Biaxial strain in the (001) plane required for a target volume per atom in NiGe2 (Cmce)

This section finds, by r2SCAN calculations in GPAW, the biaxial strain in the (001) plane at which the volume per atom of NiGe2 (Cmce) comes within 0.040 Å³ of 14.776 Å³. Calculations are available only at -2, -1, 0, +1 and +2 %.

At +2 %, the calculation yields 15.197 Å³. The result is too high. The next setting, 0 %, was taken on the side indicated by the fact that stretching a crystal usually gives it more volume. It gave 14.789 Å³. This meets the target within the tolerance. No further runs were made.